Selecting one of the films that contain tellurium by ionisation energy

Using Quantum ESPRESSO 7.5 with PBEsol, the ionisation energy is calculated for candidates from 9 films that contain tellurium, one at a time, until one reaches 5.513 eV within 0.050 eV. Earlier calculations give the following values of mean nearest-neighbour distance for the candidates.

```
candidate         crystal structure    film  mean nearest-neighbour distance (Å)
NaLaTe2(10-10)                 R-3m   4.0 Å                               3.0024
InCuTe2(110)                  I-42d   8.7 Å                               2.5844
Zn2TeSe(11-20)                 P3m1   8.3 Å                               2.4455
Cd2TeSe(100)                 P4/nmm   4.2 Å                               2.6722
Zn2Cd2TeSe3(010)                 Cm   8.4 Å                               2.4843
Cd3TeSe2(10-10)              P6_3mc   7.6 Å                               2.6214
PbTe(110)                 rock salt   9.1 Å                               3.0419
CsInTe3(010)                 P2_1/c  13.3 Å                               2.9935
RbAuTe(001)                    Pmma  21.6 Å                               2.9567
```

In earlier work on films that contain tellurium, those with a larger mean nearest-neighbour distance were mostly found to have a lower ionisation energy. Candidates are picked with this in mind.

First to be calculated is Cd3TeSe2(10-10), with an ionisation energy of 5.331 eV. This is too low, so a crystal with a smaller mean nearest-neighbour distance comes next: InCuTe2(110), whose mean nearest-neighbour distance is 2.5844 Å. It gives 4.728 eV. The rule of thumb fails for InCuTe2(110), whose result lies further from the target, so the mean nearest-neighbour distance cannot be all that matters. The search continues from here. Since the result is below the target, Zn2TeSe(11-20) is chosen next for its smaller mean nearest-neighbour distance of 2.4455 Å. Its result is 5.519 eV. With this the search is complete after three runs: this is the crystal required.